The task is to find, among 15 films that contain iron, one with a surface energy of 1.58 J/m² within 0.05 J/m². The surface energy is calculated with CHGNet 0.3.0 in the chgnet package, candidate by candidate.

Earlier calculations have already provided the mean nearest-neighbour distance of every candidate:

```
candidate      crystal structure    film  mean nearest-neighbour distance (Å)
CaFe2As2(101)             I4/mmm  11.2 Å                                2.447
KFe2As2(101)              I4/mmm   7.2 Å                                2.545
FeRu(110)              CsCl type   8.4 Å                                2.482
FeSb(10-10)            NiAs type   3.4 Å                                2.567
BaFe2As2(101)             I4/mmm  11.3 Å                                2.503
FeNi3(111)            Cu3Au type   6.0 Å                                2.478
FeSbO4(110)               I4_1md   4.7 Å                                1.950
Fe2C(001)                   Pnnm   7.0 Å                                1.911
FeCo3(11-20)               P-6m2   3.7 Å                                2.405
FeNiB2(010)                 Amm2   7.3 Å                                1.946
FeCo2Si(110)             Heusler   3.9 Å                                2.333
Fe3Co2(0001)                R-3m   4.1 Å                                2.358
Fe3Sn(110)                 Fm-3m   6.3 Å                                2.558
FeB(001)                    Pnma   8.0 Å                                1.925
FePd3(111)            Cu3Au type  11.0 Å                                2.650
```

Among films that contain iron, a larger mean nearest-neighbour distance has mostly gone with a lower surface energy in earlier results, and the choice follows this.

1. FeCo2Si(110) comes first and gives 1.05 J/m².
2. This is too low, so next is a crystal with a smaller mean nearest-neighbour distance: FeSbO4(110), with 1.950 Å. It gives 0.82 J/m².
3. FeSbO4(110) breaks the rule of thumb, moving the result away from the target. So mean nearest-neighbour distance is not all that counts, and the search goes on. Since the value is too low, we pick Fe2C(001), whose mean nearest-neighbour distance is smaller at 1.911 Å. The result is 1.83 J/m².
4. Above target. The next candidate, FeNiB2(010), has a larger mean nearest-neighbour distance of 1.946 Å and gives 1.56 J/m².

This crystal fits the target within tolerance, so the search stops here.